### Finding the biaxial strain in the (100) plane at which SrRuO3 (Pnma) reaches a set density

This search finds the biaxial strain in the (100) plane that gives SrRuO3 (Pnma) a density of 6.706 g/cm³, within 0.009 g/cm³. Each run is a PBEsol calculation in VASP. Only the settings -2.4, -1.2, 0, +1.2 and +2.4 % can be computed.

A first calculation at +2.4 % returns 6.491 g/cm³. The current value is too low, and stretching a crystal usually lowers its density. This points to +1.2 % as the next setting. It gives 6.561 g/cm³. The linear estimate from the last two runs is about -1.3 %. The closest setting available is -1.2 %, which gives 6.681 g/cm³. The step helped but did not reach the target. A run further on, at -2.4 %, yields 6.725 g/cm³. Between -2.4 % and -1.2 % the result crosses 6.706 g/cm³, yet neither setting falls within tolerance. The nearer of the two is -2.4 %, giving 6.725 g/cm³. Interpolating linearly between them gives about -1.9 % for the target.